**Finding the strain along [001] under uniaxial stress that gives Si2Ge (I-4m2) the wanted volume per atom**

At which strain along [001] under uniaxial stress does the volume per atom of Si2Ge (I-4m2) reach 20.778 Å³, within 0.020 Å³? To answer this, we ran Tersoff calculations in LAMMPS. Keep in mind that results exist only at -2, -1, 0, +1 and +2 %.

The search begins at 0 %, with a result of 20.849 Å³. The value so far is too high. Since stretching a crystal usually gives it more volume, the next setting to try is −2 %, which gives 20.691 Å³. Going by a straight line through the last two runs, the target should be at about −0.9 %. Running at the nearest setting, −1 %, gives 20.769 Å³. This is close enough to the target of 20.778 Å³, and the search ends after three runs.